Using r2SCAN in GPAW, we calculate the effective electron mass of 9 crystals with the cubic perovskite structure one by one until we find an effective electron mass of 0.13 mₑ within 0.02 mₑ. Keep in mind that the geometries come from a PBE relaxation carried out beforehand. From earlier calculations we have the following values of band gap for the candidates.

```
candidate  band gap (eV)
SrSnO3              1.74
RbSnBr3             0.72
LiPbI3              1.68
SrZrO3              3.86
LaAlO3              3.97
CaHfO3              4.24
CaTiO3              2.31
CsSnBr3             0.78
SrHfO3              4.28
```

Earlier results for crystals with the cubic perovskite structure show that those with a larger band gap mostly have a larger effective electron mass. We use this to decide which candidate to try next.

We start with LiPbI3 and obtain 0.18 mₑ. That is too high, so the next candidate has a smaller band gap: CsSnBr3, with 0.78 eV. It gives 0.14 mₑ. This is the crystal that meets the target of 0.13 mₑ, so the search is complete.